We want to find, among 9 films that contain antimony, one with an ionisation energy of 5.9 eV, give or take 0.2 eV. I calculate the ionisation energy with HSE06@PBE in GPAW for one candidate after the other. The structures used here come from an earlier relaxation with PBE, not with the method used for these values.

From earlier calculations, the band gap of each candidate is already known. Here they are:

```
candidate           crystal structure                     film  band gap (eV)
Al4Ga6Sb5P5(11-20)                  –    9 Å, P at the surface          0.956
Ga5Bi2Sb3(110)                      –  11 Å, Bi at the surface          0.804
PbSbBrO2(100)                    I4mm                    3.9 Å          3.524
Li2TaSbO6(11-20)                  R-3                   10.4 Å          3.964
MgSiSb2(010)                   Pna2_1                    4.5 Å          1.414
Al6Sb2AsP3(100)                    C2                   12.3 Å          1.510
Li2NbSbO6(11-20)                  R-3                   10.4 Å          3.934
KMgSb(100)                     P4/nmm                   19.4 Å          1.586
Al2SbP(010)                        Cm                    4.1 Å          2.391
```

Among films that contain antimony, a larger band gap has mostly gone with a higher ionisation energy in earlier results. That helped decide which candidate to try.

Starting with Li2TaSbO6(11-20), the result was 8.4 eV. That is too high, so the next candidate has a smaller band gap: KMgSb(100), with 1.586 eV. It gave 4.0 eV. The linear estimate from the last two results is a band gap of about 2.613 eV. The remaining candidate nearest to that is Al2SbP(010), at 2.391 eV, and it gave 5.8 eV. That matches the target of 5.9 eV within the tolerance, so this is the crystal I was looking for. It took three runs to find it.